## A target effective hole mass among crystals of space group C2

Among 8 crystals of space group C2, I searched for one whose effective hole mass is 0.51 mₑ to within 0.05 mₑ. Each candidate was calculated separately with PBE+D3(BJ) in the unnamed code. Earlier calculations provide the band gap for all candidates. I list them here.

| candidate | band gap (eV) |
|---|---|
| Sb4S3O3 | 1.488 |
| KLiH2O2 | 3.395 |
| As4S3O3 | 2.076 |
| LuYCl6 | 4.623 |
| Li3Al2GaS6 | 1.983 |
| Ti3Br5ClF6 | 0.636 |
| Bi4S3O3 | 0.603 |
| Li3AlGa2S6 | 1.662 |

I guide the choice by a trend seen in earlier results for crystals of space group C2: those with a larger band gap mostly have a larger effective hole mass.

Starting candidate: Ti3Br5ClF6, result 1.20 mₑ. To bring the value down, I picked Bi4S3O3, with a smaller band gap (0.603 eV), and got 0.50 mₑ. That matches the target of 0.51 mₑ within the tolerance, so this is the crystal I was after.